### Which of the crystals of space group Cmmm has the wanted Debye temperature

Which of 11 crystals of space group Cmmm has a Debye temperature of 392 K, within 10 K? We calculate the Debye temperature one candidate at a time with PET-OMat-S in UPET 0.3.1. The table lists the mean nearest-neighbour distance of each candidate from earlier calculations.

```
candidate,mean nearest-neighbour distance (Å)
CoIr2Sn3,2.695
NiCu9Pt2,2.550
Ti2Al6CuPt3,2.710
Hf2TiVN4,2.190
Ge4SeS3,2.730
MgSc2V2Cd,2.808
TiNb,2.829
WMoSi4,2.607
CrW2O9,1.906
HfVCo4Si4,2.342
Al4Ni3Pt,2.526
```

In crystals of space group Cmmm, a lower Debye temperature mostly goes with a larger mean nearest-neighbour distance, according to earlier results. This guides the search.

We start with CoIr2Sn3, which gives 305 K. The value is below the target. We move to a smaller mean nearest-neighbour distance and try Al4Ni3Pt (2.526 Å), which gives 392 K. That is the crystal we were after. The search ends.